I searched for the shear strain between [001] and [010] that gives TaNbN2 (C2/m) a mean nearest-neighbour distance of 2.1279 Å, accepting a deviation of 0.0006 Å. All runs used r2SCAN with VASP. The available settings are limited to 0, +1.5, +3 and +4.5 %, so the answer has to be taken from among these.

At 0 %, the calculation gives 2.1410 Å.

With the first run at the end of the available range giving a value that is too high, all remaining settings lie on one side of it. Of these, +3 % is tried next and gives 2.1322 Å.

Drawing a straight line through the two most recent points puts the target near +4.5 %, so the next run is at +4.5 %, the closest setting available, and it yields 2.1280 Å.

The result is within the tolerance, which ends the search after three runs.